Data for Li4TiCO6 (C2): mean nearest-neighbour distance against biaxial strain in the (001) plane

Sought: the biaxial strain in the (001) plane that gives Li4TiCO6 (C2) a mean nearest-neighbour distance of 1.6701 Å, within 0.0009 Å. All runs were made with MACE-MPA-0 in MACE. No settings other than -3, -2, -1 and 0 % were considered in the calculations.

The first run, at -1 %, gives 1.6681 Å.

The next run used 0 %, which gave 1.6728 Å. This setting was chosen on the side indicated by physics, since stretching a crystal usually moves its atoms apart and the preceding value was too low. Between the neighbouring settings -1 % and 0 % the result passes through the target 1.6701 Å, but neither setting gives a value within the tolerance. A straight line through the two results meets the target at about -0.6 %. The closer setting is -1 %, with 1.6681 Å.